At which biaxial strain in the (001) plane does the density of BaMoP2O8 (C2/m) come to 4.176 g/cm³, within 0.006 g/cm³? This is determined here with PBEsol calculations carried out in VASP. Runs can be carried out only at -0.8, 0, +0.8 and +1.6 %, so the answer has to be found among these settings.

At +1.6 %, the first run gives a value of 4.060 g/cm³.
Stretching a crystal usually lowers its density, as is known from physics. With the current value too low, this fixes the side on which the next setting lies, and 0 % was therefore run. Its result was 4.136 g/cm³.
A linear estimate from the last two points puts the target at roughly −0.84 %. The next run is therefore made at −0.8 %, the nearest available setting, and gives 4.175 g/cm³.
This run, at −0.8 %, reaches the target with 4.175 g/cm³, and the search concludes after three runs.